## Matching a given Debye temperature among crystals of space group I4/mmm

The Debye temperature of 8 crystals of space group I4/mmm is calculated one candidate at a time, with SevenNet-l3i5 in SevenNet, until one comes within 10 K of 419 K.

Earlier calculations give the following values of mean nearest-neighbour distance for the candidates.

| candidate | mean nearest-neighbour distance (Å) |
|---|---|
| Cd4CF4 | 2.325 |
| TiIn2Co5N2 | 2.102 |
| PtRhIr2 | 2.750 |
| Sc3In2N5 | 2.264 |
| FeSiGe | 2.363 |
| BaTiSb2 | 3.080 |
| Ni2RuSi6 | 2.358 |
| Ba4ZrTiSn2O12 | 2.230 |

In selecting candidates, use was made of the observation that crystals of space group I4/mmm with a larger mean nearest-neighbour distance mostly have a lower Debye temperature, according to earlier results.

1. The search begins with BaTiSb2, which gives 179 K.
2. The result lies below the target, so FeSiGe, whose mean nearest-neighbour distance is smaller at 2.363 Å, is calculated next. It yields 417 K.

This crystal is therefore the one sought.